Setting the volume per atom of NbWMo2S8 (Pmm2) by varying the strain along [100] under uniaxial stress

The task is to find the strain along [100] under uniaxial stress at which NbWMo2S8 (Pmm2) has a volume per atom of 18.22 Å³, to within 0.01 Å³. Each run uses rev-vdW-DF2 in VASP. Runs can only be done at 0, +0.8, +1.6 and +2.4 %. Nothing in between is available.

The search begins at 0 %, with a result of 18.12 Å³. The value so far is too low. Since stretching a crystal usually gives it more volume, the next run moves to +1.6 %, which gives 18.30 Å³. Joining the last two results by a straight line gives about +0.89 % for the target. At +0.8 %, the nearest setting, the result is 18.22 Å³. The target of 18.22 Å³ is met within the tolerance, and the search finishes after three runs.